Among 13 crystals of three elements, one is wanted with an elastic constant C12 of 22.5 GPa, give or take 3.0 GPa. The elastic constant C12 comes from PET-MAD-S 1.6+D3(BJ) calculations in UPET, run for one candidate at a time.

The mean nearest-neighbour distance of each candidate comes from earlier calculations and is collected in the following table.

| candidate | structure | mean nearest-neighbour distance (Å) |
|---|---|---|
| Cs7KF8 | Fm-3m | 2.91 |
| CdHg4S5 | R3m | 2.55 |
| Si4PbC5 | I-4m2 | 1.93 |
| K5LiS3 | P-62m | 2.80 |
| Ga6As5P | P3m1 | 2.42 |
| Bi3SbSe6 | R3m | 2.87 |
| Al4Se3S | P-6m2 | 2.41 |
| Y2TeSe2 | I-4m2 | 2.80 |
| Si3C3N8 | R-3m | 1.62 |
| Mg5Te4S | I-4m2 | 2.69 |
| Al8As5P3 | R3m | 2.40 |
| ZrSiO4 | F-43m | 1.67 |
| Hg2SeS | P-4m2 | 2.59 |

The choice here is guided by earlier results for crystals of three elements, where a larger mean nearest-neighbour distance has mostly come with a lower elastic constant C12.

The first crystal calculated is CdHg4S5. Its elastic constant C12 is 50.6 GPa. That is above the target. Next comes K5LiS3, with a larger mean nearest-neighbour distance of 2.80 Å, and it gives 28.9 GPa. A straight line through the last two results puts the target at a mean nearest-neighbour distance of about 2.87 Å. Of the candidates left, Bi3SbSe6 comes nearest, at 2.87 Å, and gives 22.1 GPa. The result falls within the tolerance, so this crystal is the answer and no more candidates need checking.